**Minimum direct gap of SiC (zinc blende) as a function of biaxial strain in the (110) plane**

The search determines the biaxial strain in the (110) plane at which the minimum direct gap of SiC (zinc blende) reaches 5.12 eV to within 0.03 eV, using G0W0@PBEsol calculations in VASP 6.6.1. Structures had previously been relaxed with PBEsol. Values exist only at 0, +1, +2 and +3 %, with no intermediate settings.

The first run, at +1 %, gives 5.45 eV.

The value is too high, and one run does not show which way to go, so +3 % is tried next: 5.10 eV. This meets the target within the tolerance and concludes the search.